For GeO2 (rutile), we ask which thickness of a film with (100) faces gives a band gap of 2.376 eV, with a tolerance of 0.020 eV, and answer it with PBEsol runs in GPAW. Runs can be performed at 6.6, 8.9, 11.1 and 13.3 Å, but not at any intermediate setting.

A first run at 13.3 Å gives 1.938 eV. Our first choice was an extreme setting, and its result was too low. All remaining candidates therefore lie on one side, and 11.1 Å comes next, with a result of 2.047 eV. The last step went the right way but not far enough, so we go on to 6.6 Å, which gives 2.379 eV. This meets the target: at 6.6 Å, the result is 2.379 eV, after three runs.

All the runs described above appear in the following table, in the order in which they were made.

| thickness (Å) | band gap (eV) |
|---|---|
| 13.3 | 1.938 |
| 11.1 | 2.047 |
| 6.6 | 2.379 |